The search looks among 13 crystals that contain yttrium for one with an effective hole mass of 0.7 mₑ, to within 0.1 mₑ. Candidates are calculated one after the other with mBJ in VASP. The crystal structures had been relaxed with PBE before these calculations. The table below lists the minimum direct gap of every candidate, taken from earlier calculations.

```
candidate  structure  minimum direct gap (eV)
LuYAl2O6       P-3m1                    5.686
YIn2N3          Immm                    1.495
YAl2InN4          Pm                    2.638
YSc2N3          Immm                    1.472
LaYSc2O6       P-3m1                    4.531
YInN2           R-3m                    2.767
Y2ScAlO6      P4/mmm                    3.509
YGa2N3          Immm                    1.971
Y3Si6N11        P4bm                    4.192
YAlGaN3           Cm                    3.612
YScN2           C2/m                    1.295
YSc2GaN4      P4/mmm                    1.256
YAlO3         I4/mcm                    4.968
```

The choice is guided by a trend seen in earlier results for crystals that contain yttrium: those with a larger minimum direct gap mostly show a larger effective hole mass.

For the first candidate, LaYSc2O6, the result is 2.1 mₑ. Too high, so YSc2N3 is tried next, with a smaller minimum direct gap of 1.472 eV. Its result is 0.4 mₑ. By a linear estimate from the last two results, the target lies near a minimum direct gap of 2.012 eV. The closest remaining candidate is YGa2N3 (1.971 eV), which gives 0.7 mₑ. Since the value is within the tolerance, this crystal is the answer, and no further crystals need to be checked.